Target: an in-plane stress of −2.2 GPa for Si5Sn (C2/m), give or take 0.5 GPa. The setting to find is the biaxial strain in the (100) plane. Calculations are done with LDA in VASP. The available settings are -3, -1.5, +1.5 and +3 %. There are no runs at any other setting.

We start at +3 %. That gives 5.0 GPa.

We know that more stretching needs more tensile stress. With the current value too high, that points to +1.5 %, and the run there gives 2.6 GPa.

A straight line through the last two runs reaches the target at about −1.5 %. The nearest available setting is −1.5 %, which gives −2.5 GPa.

That is within the tolerance, so the search stops here.

The table below repeats each run from the text above, in chronological order.

| strain (%) | in-plane stress (GPa) |
|---|---|
| 3 | 5.0 |
| 1.5 | 2.6 |
| −1.5 | −2.5 |